Screening crystals of space group R-3m for a target volume per atom

There are 10 crystals of space group R-3m. We need one with a volume per atom of 22.843 Å³ within 0.200 Å³. Each candidate is run separately with r2SCAN in the unnamed code. Candidates and their known mean atomic mass:

| candidate | mean atomic mass (u) |
|---|---|
| Ir3Sn2S2 | 125 |
| Pd3GePb2 | 134 |
| Ti2Mo3 | 77 |
| Nb2Fe3Mo | 75 |
| NaAu4Sb2 | 151 |
| ZnCdO2 | 52 |
| Zr5Al2C3 | 55 |
| Cs2LiCoF6 | 45 |
| FePd | 81 |
| Sn4C3O | 66 |

Earlier results on crystals of space group R-3m are used here. In that group, the volume per atom is mostly larger where the mean atomic mass is higher.

We start with Pd3GePb2. Result: 19.145 Å³.

Too low. We choose NaAu4Sb2, with a higher mean atomic mass of 151 u. It gives 22.825 Å³.

The target was 22.843 Å³. This crystal meets it, so the search stops.